Biaxial strain in the (010) plane needed for a target density of Al2GaN3 (Cm)

This search varies the biaxial strain in the (010) plane for Al2GaN3 (Cm). The target density is 4.35 g/cm³, within 0.01 g/cm³. Each run is a calculation with PBEsol in VASP 6.6.1. The choice of setting is limited to -1.5, -0.75, 0, +0.75 and +1.5 %.

The first run, at +0.75 %, gives 4.22 g/cm³. Result so far: too low. From physics, stretching a crystal usually lowers its density. The search therefore continues with -0.75 %, which gives 4.30 g/cm³. From the last two runs, a straight line puts the target at about -1.69 %. At -1.5 %, the closest setting, the run gives 4.35 g/cm³. This matches 4.35 g/cm³ within the tolerance. The search stops after three runs.